The 12 films with (100) faces that contain oxygen considered here are calculated one at a time with PBEsol in GPAW, until one gives an electron affinity of 2.846 eV within 0.100 eV.

Earlier calculations give the band gap of every candidate, as set out in the following table.

```
candidate        crystal structure                    film  band gap (eV)
BaCaZr2O6(100)                Imm2                  11.7 Å            3.8
Hf2Ti2SeO7(100)                  –  8 Å, Se at the surface            2.6
SiO2(100)                   C222_1                   4.3 Å            5.5
CdO(100)                  P4_2/mnm                  12.2 Å            0.2
ZrHfO4(100)                  I-4m2                   6.0 Å            3.6
YClO(100)                   P4/nmm                   9.7 Å            4.3
GeO2(100)                 P4_32_12                  10.0 Å            3.1
Sr2MgWO6(100)                 I4/m                   5.6 Å            2.7
SiGeO4(100)                   P2_1                   4.4 Å            4.0
KLaTiO4(100)                P4/nmm                   5.7 Å            2.4
MgZn5O6(100)                    C2                  14.5 Å            1.3
HgSO4(100)                  Pmn2_1                  13.1 Å            1.6
```

For films with (100) faces that contain oxygen, earlier calculations indicate that the electron affinity is mostly smaller where the band gap is larger. The selection of candidates follows this trend. The first candidate is Hf2Ti2SeO7(100), with an electron affinity of 4.422 eV. The value lies above the target, so SiGeO4(100), whose band gap of 4.0 eV is larger, is calculated next, giving 4.328 eV. With the result above the target, SiO2(100) follows, having a band gap of 5.5 eV, which is larger. Its result is 2.890 eV. This crystal meets the target within the tolerance and is the one sought, found after three runs.